There are 11 crystals that contain tin to choose from. We want one whose maximum atomic spin moment is 7.0 μB, within 0.1 μB, and we calculate one candidate at a time with PBE+U in VASP 6.6.1. The volume per atom of each candidate has been calculated before. These results are collected below.

```
candidate	structure	volume per atom (Å³)
CaMn3Sn4O12	Im-3	12.4
EuCo4Sn6	I-42m	19.7
RbFeSnO4	P31c	20.1
Eu3Ag8Sn3	Pnnm	24.1
Mn3SnO7	P2_1/m	11.4
Li4EuLu3Sn4	P6_3mc	23.3
NaFe2SnF9	C2/c	13.9
MgMnSnO4	Imma	12.5
V3In2SnO8	Cc	12.9
GdGaSn2	I-42d	26.0
EuGaSn	Cmcm	28.1
```

We can make use of earlier results for crystals that contain tin. In those, the volume per atom and the maximum atomic spin moment mostly rise together, so a larger volume per atom points to a larger maximum atomic spin moment. The search opens with CaMn3Sn4O12, whose maximum atomic spin moment turns out to be 4.6 μB. The value is below the target. We therefore choose Li4EuLu3Sn4, which has a larger volume per atom of 23.3 Å³, and obtain 6.7 μB. Following the straight line through the last two results leads to a volume per atom near 24.9 Å³. The best match left is Eu3Ag8Sn3, at 24.1 Å³. Its value is 6.8 μB. The result falls short of the target. So we look for a larger volume per atom and take GdGaSn2, with 26.0 Å³. Its result is 6.9 μB. The result lies within the tolerance, so we have found the crystal we wanted after four runs.